At which biaxial strain in the (100) plane does the volume per atom of SnSiO4 (C2) reach 19.746 Å³, within 0.100 Å³? Calculations with SevenNet-l3i5 in SevenNet answer this. The settings open to calculation are -3, -1.5, 0, +1.5 and +3 %, and no others.

Starting at 0 % gives 19.249 Å³. The current value is too low. It is known that stretching a crystal usually gives it more volume. The next setting is therefore +1.5 %, giving 19.810 Å³. This meets the target within the tolerance. The search ends after two runs.